This search looks for the pressure at which the volume per atom of PrBi2IO4 (P4/mmm) comes to 15.671 Å³, to within 0.100 Å³. PBEsol calculations, run in the unnamed plane-wave code. Only 0, 4, 8, 12 and 16 GPa are open for calculation.

First run at 0 GPa gives 18.515 Å³. Current result: too high. Because pressure lowers the volume per atom, 8 GPa is the setting to try next. The run gives 16.762 Å³. A straight line through the last two runs reaches the target near 13.0 GPa. Nearest available setting 12 GPa gives 16.189 Å³. The last two runs put the target at about 15.6 GPa on a straight line. The closest setting, 16 GPa, gives 15.721 Å³. The target is met within tolerance after four runs. No further runs.

The table below lists every run from this entry in order of execution.

| pressure (GPa) | volume per atom (Å³) |
|---|---|
| 0 | 18.515 |
| 8 | 16.762 |
| 12 | 16.189 |
| 16 | 15.721 |